### Films that contain selenium screened for a given electron affinity

The question is which of 12 films that contain selenium has an electron affinity of 3.178 eV, within 0.060 eV. The electron affinity is calculated for one candidate at a time with HSE06 in VASP. The calculations were done on structures that had previously been relaxed with PBEsol.

The band gap of each candidate, known from earlier calculations, is listed in the table below.

| candidate | crystal structure | film | band gap (eV) |
|---|---|---|---|
| Mg5Se2S3(010) | Cm | 6.1 Å | 3.781 |
| Sn2Sb2Te4Se(010) | Cm | 12.2 Å | 0.511 |
| SnPb2Se3(11-20) | P-3m1 | 4.3 Å | 1.823 |
| SnPb4Se5(010) | R-3m | 8.6 Å | 1.312 |
| ZrHfSe4(100) | I-4m2 | 10.5 Å | 1.174 |
| Zn3TeSe2(10-10) | – | 10 Å, Te at the surface | 2.090 |
| OsSbSe(100) | P2_1/c | 11.7 Å | 0.529 |
| ZnCd3Se2S2(010) | Cm | 10.3 Å | 2.732 |
| GeSnTeSe(010) | R3m | 8.4 Å | 0.987 |
| Tl2BiSbSe4(010) | C2/m | 10.5 Å | 0.203 |
| Cd3TeSeS(11-20) | P3m1 | 8.7 Å | 2.279 |
| Cd2SeS(11-20) | P3m1 | 8.4 Å | 2.714 |

The candidates were chosen with the help of a trend seen in earlier results for films that contain selenium: where the band gap is larger, the electron affinity is mostly smaller.

The first candidate is SnPb4Se5(010), for which 3.486 eV is obtained. The value lies above the target, and a candidate with a larger band gap is taken: SnPb2Se3(11-20) (1.823 eV), which gives 3.165 eV. With this, the sought crystal is found, and no further candidates were calculated.